Band gap of BaSrHfTiO6 (Pmmm) as a function of biaxial strain in the (100) plane

The task is to determine the biaxial strain in the (100) plane at which the band gap of BaSrHfTiO6 (Pmmm) reaches 2.386 eV, within 0.009 eV. This is addressed by calculations with PBE in SIESTA. The geometries were taken from an earlier relaxation with PBEsol. Only the following settings can be evaluated: -2, -1, 0, +1 and +2 %.

The search begins at +2 %, which gives 2.264 eV.

The opening run was placed at the end of the range and returned a value below the target. This leaves candidate settings on one side only. The run at 0 % follows and yields 2.392 eV.

The result agrees with the target of 2.386 eV within the tolerance, so no further runs are needed.